# The pressure at which CoNi3Si3Ge (Pm) reaches the wanted density

To find the pressure that gives CoNi3Si3Ge (Pm) a density of 6.97 g/cm³ (within 0.01 g/cm³), I ran VASP 6.6.1 with PBEsol at several settings. We can only run it at 0, 1.5, 3 and 6 GPa.

First I tried 0 GPa. The result was 6.76 g/cm³. We are too low at this point. It is known that pressure raises the density. That points to 3 GPa, which gives 6.86 g/cm³. From the last two runs, a linear estimate gives roughly 6.3 GPa. So I ran 6 GPa, the nearest setting. That gave 6.97 g/cm³. This lies within the tolerance of the target. The search took three runs.